The objective was a band gap of 4.516 eV (tolerance 0.005 eV) for Li2LuCl5 (I4/m), adjusted through the strain along [110] under uniaxial stress. Runs were done in GPAW with LDA. Runs were possible only at -2.25, -1.5, -0.75 and 0 %.

The first run, at −0.75 %, gave 4.590 eV.

The first value was above the target. A probe at 0 % was made next and yielded 4.624 eV.

The last two runs, joined by a straight line, indicated about −2.38 %. At −2.25 %, the closest available, the result was 4.519 eV.

This satisfied the target value, 4.516 eV, within the tolerance. The search was stopped after three runs.